# Which biaxial strain in the (0001) plane puts the minimum direct gap of Sc2TiGeO6 (R3) where I want it

I am searching for the biaxial strain in the (0001) plane that brings the minimum direct gap of Sc2TiGeO6 (R3) to 1.801 eV, within 0.006 eV. Each run is a PBEsol calculation in CP2K. The crystal structures had been relaxed with LDA before these calculations. The settings open to me are -1, 0, +1 and +2 %, and nothing else.

I started at 0 % and got 1.732 eV.
That falls short of the target. I needed a second point to see the direction and took +2 %: 1.805 eV.
That matches 1.801 eV within tolerance. Done.
I estimate by interpolation that exactly 1.801 eV lies at about +1.89 %.